Exercise: at which pressure does the band gap of MgAl2SnO6 (R32) reach 2.32 eV, within 0.01 eV? We answer this with calculations using SCAN in VASP 6.6.1. Only the following settings can be computed: 0, 4, 8 and 12 GPa.

First, a run at 0 GPa. This gives 2.21 eV.

Since the first run sits at the end of the range and gives a value that is too low, only one direction is open. We try 4 GPa. This gives 2.26 eV.

Draw a straight line through the last two results. It meets the target near 8.8 GPa. We run at 8 GPa, the closest setting. The result is 2.32 eV.

The result lies within the tolerance. We are done after three runs.